## Target density in crystals of three elements

Target: a density of 2.037 g/cm³, within 0.300 g/cm³. Candidates: 11 crystals of three elements. Method: PET-OMAD-S in UPET, one candidate at a time. Candidates and their known mean atomic mass:

| candidate | structure | mean atomic mass (u) |
|---|---|---|
| GaIn2N3 | P3m1 | 56.90 |
| Ca7MgC16 | Fmmm | 20.71 |
| Ga4As3N | P-43m | 64.71 |
| In2AsP | Imm2 | 83.88 |
| Y2GeO5 | C2/c | 41.30 |
| GePb3O8 | Immm | 68.52 |
| SrCa3O4 | Pm-3m | 33.98 |
| In2CS | P3m1 | 68.43 |
| AgPtRu3 | R3m | 121.23 |
| Zn3Al2Pt3 | R3m | 104.42 |
| ScOF | P2_1/c | 26.65 |

Earlier results for crystals of three elements show that those with a higher mean atomic mass mostly have a higher density. This guides the choice. First we calculate Y2GeO5. The density is 4.926 g/cm³. Above the target, so we move to a lower mean atomic mass. Ca7MgC16 has 20.71 u and gives 2.109 g/cm³. The search is complete. This is the crystal it was looking for.